## Strain along [0001] under uniaxial stress needed to reach a target band gap for LaBiO3 (R3c)

Sought here is the strain along [0001] under uniaxial stress that gives LaBiO3 (R3c) a band gap of 3.125 eV within 0.003 eV. The values come from LDA in CP2K. Sampling is restricted to -1, 0, +1 and +2 %, with nothing in between.

At -1 %, the first run gives 3.132 eV. Starting from an extreme setting gave a value that was too high. That leaves settings on one side only, and +1 % comes next, with a result of 3.099 eV. Results at -1 % and +1 % lie on either side of the target. At 0 %, between them, the value is 3.125 eV. The target of 3.125 eV is met within the tolerance, and the search is complete after three runs.